**Volume per atom of Ga2CuPSe2 (I-4m2) as a function of share of Se replaced by S**

We look for the share of Se replaced by S at which Ga2CuPSe2 (I-4m2) has a volume per atom of 20.99 Å³, within 0.10 Å³. The runs use PET-OMAD-S in UPET. Admissible settings: 0, 25, 50, 75 and 100 %. No intermediate values can be computed.

First run: 25 %, result 20.43 Å³. This is too low. One run does not show which way to go, so a second run is made at 50 %. It gives 19.89 Å³. Wrong direction. The next run, at 0 % on the other side, gives 20.98 Å³. This meets the target 20.99 Å³ within the tolerance. The search ends, having taken three runs.